Goal: a formation energy of −0.42 eV/atom, with a tolerance of 0.10 eV/atom. Candidates: 17 crystals that contain tantalum. Method: PBEsol in CP2K 2026.2, one crystal per run.

Known from earlier calculations, the mean nearest-neighbour distance values of the candidates are as follows.

| candidate | structure | mean nearest-neighbour distance (Å) |
|---|---|---|
| Ta2VN3 | P3 | 2.017 |
| Ta2Al3Pt | P6_3/mmc | 2.620 |
| Ta2S5 | C2/m | 2.291 |
| Ta6O13 | C2/m | 1.914 |
| Ta2O5 | Pbam | 1.850 |
| Ta6CN2 | C2/m | 2.155 |
| Ti2TaGe6 | C222 | 2.671 |
| TaRuO4 | Cmmm | 1.986 |
| Cs4TaGaCl12 | R-3m | 2.597 |
| TaNbS5 | Pm | 2.369 |
| TaNbSiC | R3m | 2.308 |
| HfTaW2Mo2 | Imm2 | 2.784 |
| TiTaCo3Ru3 | P4mm | 2.561 |
| K2TaNbO6 | P4mm | 2.112 |
| Ba2TaGaO6 | Fm-3m | 2.169 |
| TaAlO4 | P-4m2 | 1.907 |
| HfTaC2 | P4/mmm | 2.249 |

The choice rests on earlier results for crystals that contain tantalum. There, the formation energy is mostly higher where the mean nearest-neighbour distance is larger.

1. To begin, Ta6O13 was calculated. It gives −2.81 eV/atom.
2. To bring the value up, the next candidate has a larger mean nearest-neighbour distance: Cs4TaGaCl12 (2.597 Å). It returns −1.77 eV/atom.
3. Below target, so HfTaW2Mo2 is chosen for its larger mean nearest-neighbour distance of 2.784 Å. It yields −0.06 eV/atom.
4. A straight line through the last two results puts the target at a mean nearest-neighbour distance of about 2.745 Å. Closest among those left is Ti2TaGe6 (2.671 Å), which gives −0.41 eV/atom.

That matches −0.42 eV/atom within the tolerance, so this is the crystal.